# Searching among crystals of the CsCl type for a target elastic constant C44

Which of 12 crystals of the CsCl type has an elastic constant C44 of 30.9 GPa, to within 5.0 GPa? We calculate the elastic constant C44 with r2SCAN+rVV10 in VASP 6.6.1, one candidate at a time.

The mean nearest-neighbour distance of each candidate is known from earlier calculations and is listed below.

```
candidate,mean nearest-neighbour distance (Å)
TiRu,2.6538
MgAg,2.8462
CuPd,2.5743
AlRu,2.5804
AlRh,2.5764
FeCo,2.4491
AlIr,2.5891
RbAu,3.4992
MgAu,2.8198
LaCd,3.3878
ZrCu,2.8094
AlCo,2.4386
```

Earlier results for crystals of the CsCl type show that those with a larger mean nearest-neighbour distance mostly have a lower elastic constant C44. This guides the choice of the next candidate.

The first candidate is RbAu, with an elastic constant C44 of 13.5 GPa. Since this falls short, we choose a candidate with a smaller mean nearest-neighbour distance, namely LaCd (3.3878 Å). Its result is 34.4 GPa. So this crystal is the answer, matching 30.9 GPa closely enough.